# Selecting from crystals that contain germanium by their band gaps

Which of 13 crystals that contain germanium has a band gap of 4.63 eV, within 0.10 eV? To find out, the band gap is calculated with PBE0@PBE in GPAW 26.7.0 for one candidate at a time. Geometries were taken from an earlier relaxation with PBEsol. Each candidate's mean atomic mass is known beforehand and appears in the table below.

| candidate | structure | mean atomic mass (u) |
|---|---|---|
| Hf5GeN8 | R-3m | 76.9 |
| Mg2GeSe2O2 | Cm | 44.5 |
| Ge2SiN4 | R3m | 32.8 |
| HfSi2Ge2Sn3O16 | C2 | 41.3 |
| Si7Ge | P-4m2 | 33.7 |
| Na2GeO3 | Cmc2_1 | 27.8 |
| K2Hg3Ge2S8 | C2 | 72.1 |
| ZrSi4GeN8 | Pm | 27.7 |
| SiGe3O8 | C2/m | 31.2 |
| SiGeSn2O8 | Cmm2 | 38.8 |
| Si7Ge | Pm | 33.7 |
| Si3Ge2 | Cm | 45.9 |
| Sr2Ge | Pnma | 82.6 |

In the search that follows, one guide is the trend seen earlier for crystals that contain germanium: where the mean atomic mass is higher, the band gap is mostly smaller.

For Ge2SiN4, the first candidate, the calculation gives 3.89 eV.

This is too low, so a crystal with a lower mean atomic mass comes next: ZrSi4GeN8, with 27.7 u. It gives 4.71 eV.

With this result inside the tolerance, the search among the crystals stops here.